The task: find the biaxial strain in the (0001) plane at which GaN (wurtzite) has a band gap of 3.06 eV, give or take 0.01 eV. Calculations with G0W0@PBE, run in VASP 6.6.1, will answer it. These calculations start from structures that had already been relaxed with PBEsol. Before you choose, check which settings are available. The calculations exist only for -1, -0.5, 0, +0.5 and +1 %.

Starting at 0 %, the result is 3.13 eV. That is too high. With only one run, we do not yet know which way to go, so a second run is made at -1 %. It gives 3.20 eV.

Using a straight line through the two latest results, the estimate is about +1.00 %. The closest setting we can use is +1 %, and it yields 2.97 eV. Now the target is bracketed by the runs at 0 % and +1 %. We choose +0.5 %, which lies in between, and get 3.06 eV. That is within the tolerance of the target, so the search is finished.